This search looked for a crystal among 9 crystals of space group Cm that contain nitrogen with a band gap of 4.42 eV, within 0.10 eV. The band gap was computed one candidate at a time, with HSEsol in the unnamed code. Before these calculations, all structures had been relaxed with PBEsol. The known mean atomic mass of the candidates is listed in the next table.

| candidate | mean atomic mass (u) |
|---|---|
| YGa2BN4 | 36.90 |
| Y2ScBN4 | 36.20 |
| AlGa2BN4 | 29.16 |
| AlIn4Sb2N3 | 77.18 |
| ScAl3Ga2N6 | 29.12 |
| ScGa2B3N6 | 25.07 |
| Sc3Al2InN6 | 32.31 |
| Ga2InBN4 | 40.14 |
| ScIn2BN4 | 42.68 |

Earlier results for crystals of space group Cm that contain nitrogen showed that those with a higher mean atomic mass mostly had a smaller band gap, and this was used to guide the choice of candidates.

First, AlIn4Sb2N3 was calculated, giving a band gap of 0.00 eV. To bring the value up, a candidate with a lower mean atomic mass was needed. The choice was ScAl3Ga2N6, at 29.12 u, and its result was 4.42 eV. Since this was close enough to 4.42 eV, this crystal was the one looked for and the search ended after two runs.